Here it is shown how the biaxial strain in the (0001) plane can be found at which the band gap of Zn2Cd2SeS3 (P3m1) equals 1.002 eV to within 0.020 eV. Each run is a calculation with PBEsol in VASP. Calculations can be run only at the following settings: -3, -1.5, 0, +1.5 and +3 %.

To begin with, a calculation is made at 0 %. It gives 1.089 eV.

So far the value is too high. One run is not enough to show which way to go, so the calculation is repeated at -1.5 %, giving 1.039 eV.

The next setting is found with a straight line through the last two runs, which meets the target at about -2.6 %. At -3 %, the nearest setting available, a value of 0.951 eV is obtained.

The target of 1.002 eV lies between the results for the neighbouring settings -3 % and -1.5 %, but neither result is within the tolerance. No setting meets the target. The closest is -1.5 %, with 1.039 eV. A straight line between the two results reaches the target at about -2.1 %.